Looking for the strain along [001] under uniaxial stress that gives YSc2InN4 (P2/m) a uniaxial stress of -1.646 GPa (within 0.300 GPa). Using PBEsol in SIESTA. Settings are limited to -1, -0.5, +0.5 and +1 %. Other values cannot be run.

First run at -1 %: -3.367 GPa.

So far the value is too low. We know that more stretching needs more tensile stress. That points to -0.5 %, which gives -1.719 GPa.

Close enough to -1.646 GPa. Search done after two runs.